## Screening crystals that contain phosphorus for a given minimum direct gap

The task is to find, among 11 crystals that contain phosphorus, one whose minimum direct gap is 3.97 eV to within 0.10 eV. Each candidate is calculated in turn with G0W0@PBE in ABINIT. The crystal structures were relaxed beforehand with a different method, r2SCAN. For every candidate we already know the mean atomic mass, as the following table shows.

| candidate | mean atomic mass (u) |
|---|---|
| AlBPN (P3m1) | 20.69 |
| GaP (zinc blende) | 50.35 |
| Ba2TlPCl2 (P-6m2) | 96.82 |
| AlP (zinc blende) | 28.98 |
| Ga3AsP2 (P3m1) | 57.67 |
| KMgP (P4/nmm) | 31.46 |
| AgPO3 (R3m) | 37.37 |
| AlPO4 (I-4) | 20.33 |
| InP (zinc blende) | 72.90 |
| KSnP (P6_3mc) | 62.93 |
| AlGa2As2P (P3m1) | 57.87 |

For crystals that contain phosphorus, earlier results give a useful rule: the mean atomic mass and the minimum direct gap mostly move in opposite directions, so a higher mean atomic mass points to a smaller minimum direct gap. We let this guide the search.

The first candidate is Ba2TlPCl2, and its minimum direct gap comes out as 1.44 eV. We fell short, so next comes InP, whose mean atomic mass of 72.90 u is lower. Its result is 1.21 eV. The result for InP moved away from the target, against the rule of thumb. So mean atomic mass is not all that counts, and we carry on with the search. To bring the result up, we pick a crystal with a lower mean atomic mass, namely AgPO3 at 37.37 u. The calculation gives 3.94 eV. This crystal is the one we were looking for, since its result lies within the tolerance of the target.